### ZnS (zinc blende): finding the share of S replaced by Se for a given maximum zone-centre vibration frequency

Which share of S replaced by Se gives ZnS (zinc blende) a maximum zone-centre vibration frequency of 283.01 cm⁻¹, within 4.00 cm⁻¹? Runs with PBE in VASP settle this. The runs are restricted to 0, 25, 50, 75 and 100 %, and no other settings are available.

Run 1 at 0 %: 309.55 cm⁻¹.

The first run, at the outermost setting, gave a value that is too high. With that, the search can only move in one direction. Next comes 50 %, with a result of 284.31 cm⁻¹. That lies within the tolerance, and the search is complete after two runs.